**Which pressure brings the lattice parameter c of TaAl3 (I4/mmm) to a set value**

We look for the pressure that brings the lattice parameter c of TaAl3 (I4/mmm) to 8.402 Å, allowing a deviation of 0.020 Å. The runs are CHGNet 0.3.0 calculations carried out in the chgnet package. Calculations are available only at 0, 4, 8 and 16 GPa, so the answer has to be chosen from among these settings.

Starting at 16 GPa, the result is 8.248 Å.

As the value we have is too low, we use the fact that pressure usually shortens the lattice parameters to decide where to go next. This points to 8 GPa, for which the calculation gives 8.396 Å.

This is within the tolerance, so the search ends here after two runs.